# Tuning the transverse strain of Cd5SeS4 (Imm2) through the strain along [001] under uniaxial stress

To find the strain along [001] under uniaxial stress at which Cd5SeS4 (Imm2) attains a transverse strain of -1.02 %, within 0.10 %, we performed a series of PBEsol calculations with VASP 6.6.1. Since runs are possible only at -2.4, -1.2, +1.2 and +2.4 %, the answer is restricted to these values.

The search started from -1.2 %, which gives a value of 0.51 %.

It is known that a crystal that is stretched in one direction usually shrinks across it. As the current result was too high, this pointed to +2.4 % as the next setting, and the run there gave -1.01 %. This is close enough to the target of -1.02 % to fall within the tolerance, which ended the search.